This search looks for the pressure that gives MnBi (NiAs type) a mean nearest-neighbour distance of 2.780 Å, allowing 0.004 Å. All runs are done in GPAW with PBEsol. Runs are possible only at the following settings: 0, 1.5, 3, 4.5 and 6 GPa.

The first run, at 0 GPa, gives 2.812 Å. With the result too high, the search turns to the side indicated by physics: pressure usually brings the atoms closer together. Accordingly, 1.5 GPa is run next and returns 2.792 Å. The last two runs define a straight line that meets the target at about 2.4 GPa. At 3 GPa, the nearest setting available, the result is 2.772 Å. The search stops here without success. 2.780 Å falls between the results for 1.5 GPa and 3 GPa, which are adjacent settings, and neither comes within the tolerance. The nearest value, 2.772 Å, belongs to 3 GPa. Interpolating linearly gives about 2.4 GPa for the target.